**Matching a target mean nearest-neighbour distance in TiSiC2 (P3m1) by varying the biaxial strain in the (0001) plane**

Which biaxial strain in the (0001) plane gives TiSiC2 (P3m1) a mean nearest-neighbour distance of 1.949 Å, within 0.001 Å? To find out, we ran RPBE calculations in GPAW 26.7.0 at several settings. The calculations are restricted to the following settings: -2.4, -1.2, 0, +1.2 and +2.4 %.

A first calculation at 0 % gives a value of 1.939 Å. With the value too low, the choice of the next setting follows from the fact that stretching a crystal usually moves its atoms apart. Accordingly, +2.4 % is tried next, and it yields 1.949 Å. This is within the tolerance of the target, so the search ends here.